# Finding the biaxial strain in the (0001) plane that gives CoNi3Si4 (R3) a chosen density

For CoNi3Si4 (R3) we are looking for the biaxial strain in the (0001) plane that gives a density of 6.39 g/cm³, with a tolerance of 0.02 g/cm³. The calculations use PET-OMAD-S in UPET 0.3.1. Keep in mind that runs are possible only at -3, -1.5, 0, +1.5 and +3 %, and at no other setting.

A first run at -1.5 % gives 6.68 g/cm³. The value so far is too high. We know that stretching a crystal usually lowers its density, so the next setting should be on the side this points to. That is +1.5 %, and it gives 6.48 g/cm³.

A straight line through the two most recent points crosses the target at about +2.9 %. Running at the nearest setting, +3 %, gives 6.39 g/cm³. The answer is +3 %, with 6.39 g/cm³. That makes three runs altogether.